We are looking for a transverse speed of sound of 4.644 km/s, within 0.100 km/s, among 11 crystals of space group P3m1. The transverse speed of sound is calculated for one crystal at a time, with PET-OMat-S in UPET. To guide the choice, we use the mean atomic mass, which is known for all candidates:

\begin{tabular}{lr}
\hline
candidate & mean atomic mass (u) \\
\hline
ZrTaNbN3 & 67.85 \\
HgSnN2 & 86.83 \\
Al2GaIn3Sb6 & 99.89 \\
Al3BSbP3 & 38.30 \\
Si3PbC4 & 42.44 \\
TiVCrN3 & 32.14 \\
MnCrGeP & 52.63 \\
Hf3W3CN5 & 97.42 \\
Ga6SbP5 & 57.91 \\
Cs3SbAsBr9 & 93.90 \\
NbCr2Al2MoC2 & 46.35 \\
\hline
\end{tabular}

For crystals of space group P3m1, earlier results show the mean atomic mass and the transverse speed of sound mostly moving in opposite directions, so a higher mean atomic mass suggests a lower transverse speed of sound. That guides our choice.

We start with MnCrGeP, which gives 3.472 km/s.

Since the result is too low, TiVCrN3 comes next. Its mean atomic mass of 32.14 u is lower. The calculation gives 4.714 km/s.

The result is close enough, so the search can stop here with this crystal.